## Matching a wanted band gap in Ca4BiSbO (I4mm) by changing the share of Bi replaced by P

I search for the share of Bi replaced by P that gives Ca4BiSbO (I4mm) a band gap of 0.845 eV, within 0.010 eV. The runs use PBEsol in Quantum ESPRESSO. I can run the calculations at 0, 33.3, 66.7 and 100 % and at no other settings.

I start at 66.7 % and get 0.953 eV. That is too high, and one run does not tell me which way to go, so I make a second run at 0 %. It gives 0.808 eV.

The results at 0 % and 66.7 % lie on either side of the target, so 33.3 % is next. It gives 0.846 eV. That result is close enough to 0.845 eV, and the search ends after three runs. By interpolation between the runs, the value would be exactly 0.845 eV at about 32.4 %.